**Setting the pressure to obtain a target Drude plasma energy for HfB2 (P6/mmm)**

Our question concerns HfB2 (P6/mmm): what pressure brings its Drude plasma energy to 4.860 eV, give or take 0.008 eV? To find out, we run PBEsol calculations in VASP. For this task, the runs have been set up at 0, 4, 8, 12 and 16 GPa and at no other settings.

Our first run is at 12 GPa, and it comes out at 4.882 eV.
That is above the target, but one point is not enough to know in which direction to move. A second run at 16 GPa gives 4.920 eV.
A linear estimate from the last two runs puts the target at roughly 9.7 GPa. The nearest setting available is 8 GPa, which gives 4.842 eV.
No available setting meets the target of 4.860 eV. It lies between the results for the neighbouring settings 8 GPa and 12 GPa, yet both miss it by more than the tolerance allows. Of these, 8 GPa comes closest with 4.842 eV, while linear interpolation between them places the target at roughly 9.8 GPa.

The runs discussed so far are summarised below, in the sequence in which they were performed.

<table>
<tr><th>pressure (GPa)</th><th>Drude plasma energy (eV)</th></tr>
<tr><td>12</td><td>4.882</td></tr>
<tr><td>16</td><td>4.920</td></tr>
<tr><td>8</td><td>4.842</td></tr>
</table>